## Searching crystals that contain iridium for a target shear modulus

The task is to find, among 10 crystals that contain iridium, a crystal with a shear modulus of 39.59 GPa, to within 5.00 GPa. Each candidate is calculated separately with PBEsol in CP2K.

Known values of the volume per atom from earlier calculations are given for all candidates in the table below.

| candidate | volume per atom (Å³) |
|---|---|
| TaCo2Ir (P4/mmm) | 12.63 |
| NiIrSi4 (P4/mmm) | 14.22 |
| NiIr (P4/mmm) | 12.26 |
| HfNbIr2O8 (C2/m) | 11.28 |
| IrSn2 (fluorite) | 22.25 |
| TaCoIrRu (Pmmm) | 13.60 |
| NbCoIrRu (Pmmm) | 13.66 |
| IrBi3 (Im-3) | 29.42 |
| IrAs3 (Im-3) | 19.54 |
| IrO2 (Pa-3) | 9.58 |

Within crystals that contain iridium, earlier results show that the shear modulus is mostly lower when the volume per atom is larger. Candidates are chosen with this in mind.

The search begins with NiIr, which gives 150.38 GPa. The value is too high. IrSn2, with a larger volume per atom of 22.25 Å³, comes next and gives 36.02 GPa. This crystal meets the target of 39.59 GPa, and the search stops here.